The aim is a band gap of 3.996 eV for ZrO2 (P4_2/nmc), within 0.010 eV, by changing the biaxial strain in the (001) plane. Each setting was calculated with PBE, using SIESTA. Keep in mind that we can only run the calculations at -3.6, -2.4, -1.2 and 0 %, so the answer has to be one of those settings.

The first run, at 0 %, gives 3.906 eV. Starting at an extreme setting has a useful consequence here: the value was too low, so every remaining candidate lies on the same side. The next run used -1.2 % and returned 3.993 eV. Since this is within the tolerance, the search is finished, with two runs in total.